## Finding the biaxial strain in the (001) plane that gives BaRu2As2 (I4/mmm) a chosen mean nearest-neighbour distance

The biaxial strain in the (001) plane is varied until the mean nearest-neighbour distance of BaRu2As2 (I4/mmm), calculated with PET-MAD-S 1.6 in UPET 0.3.1, lies within 0.001 Å of 2.628 Å. The choice is limited to -2.25, -1.5, -0.75 and 0 %, since runs are possible only there.

Starting at 0 %, the value is 2.630 Å. So far the result is too high, and stretching a crystal usually moves its atoms apart. The search therefore continues with −0.75 %, giving 2.624 Å. The neighbouring settings −0.75 % and 0 % bracket the target of 2.628 Å, but neither result lies within the tolerance. The closest is 0 %, with 2.630 Å. A straight line between the two results reaches the target at about −0.25 %.